Matching a target substitution energy within aluminium-doped crystals that contain tin

Among 10 aluminium-doped crystals that contain tin we look for a crystal whose substitution energy is -0.216 eV to within 0.050 eV. Each candidate is calculated separately with r2SCAN+rVV10, using the unnamed code.

Values of distance to the site's neighbours, known from earlier calculations, are as follows for each candidate.

| candidate | crystal structure | defect | mean distance to neighbours (Å) |
|---|---|---|---|
| SnSb2Te2Se2 | R3m | Al-doped, cell of 28 atoms | 2.469 |
| SnS2 | CdI2 type | Al-doped, −1.6% biaxial strain in the (0001) plane, cell of 54 atoms | 2.455 |
| NaSnP | P6_3mc | Al-doped, cell of 24 atoms | 2.391 |
| Si3Ge3Sn2 | Cm | Al-doped, cell of 32 atoms | 2.479 |
| MgZnGeSnO6 | R3 | Al-doped, cell of 40 atoms | 1.869 |
| Si9Sn | R3m | Al-doped, cell of 40 atoms | 2.413 |
| Cd2SnO4 | Pbam | Al-doped, cell of 28 atoms | 1.952 |
| Hf2SnSe3S3 | P3m1 | Al-doped, cell of 36 atoms | 2.476 |
| ZnHgSn2Sb4 | I-4 | Al-doped, cell of 32 atoms | 2.680 |
| SnSb2Te4 | R-3m | Al-doped, cell of 28 atoms | 2.942 |

Among aluminium-doped crystals that contain tin, earlier results show a common trend: the larger the distance to the site's neighbours, the higher the substitution energy, in most cases. This trend directs the search.

1. The search begins with Al-doped Si3Ge3Sn2, and the result is 0.202 eV.
2. The result is above the target. The next candidate should have a smaller distance to the site's neighbours, and Al-doped Si9Sn (distance to the site's neighbours 2.413 Å) gives -0.250 eV.

Its result lies within the tolerance, so this is the crystal that was looked for.